# Finding the strain along [11-20] under uniaxial stress that gives Si6GeC5 (P31m) the wanted density

The goal is a density of 3.66 g/cm³ for Si6GeC5 (P31m), within 0.01 g/cm³. We change the strain along [11-20] under uniaxial stress and calculate the density with PET-MAD-S 1.6+D3(BJ), using UPET. Pick the setting from this list: -3, -1.5, 0, +1.5 and +3 %. Other values cannot be run.

The search starts at 0 %, with a result of 3.59 g/cm³. The value so far is too low. Since stretching a crystal usually lowers its density, we move to -1.5 %. It gives 3.62 g/cm³. A straight line through the last two runs reaches the target at about -3.5 %. The nearest available setting is -3 %. It gives 3.66 g/cm³. We are close enough to 3.66 g/cm³ now, so we stop. In total we made three runs.